The aim is to find the strain along [010] under uniaxial stress that brings the mean nearest-neighbour distance of Si2Ge3PbN8 (Pm) to 1.792 Å, with a tolerance of 0.001 Å. Runs were done with PET-MAD-S 1.6 in UPET. Apart from -3.6, -2.4, -1.2 and 0 %, no settings are accessible to the runs.

At 0 %, a value of 1.802 Å is obtained. The value so far is too high. Since stretching a crystal usually moves its atoms apart, the next run uses -1.2 %, which gives 1.798 Å. The direction was correct but the step was too short. At -2.4 %, further along, 1.795 Å is obtained. The linear estimate based on the last two points is about -3.6 %. Since -3.6 % is the nearest setting that can be used, it was run next and yields 1.792 Å. With this, the tolerance is satisfied and the search was stopped.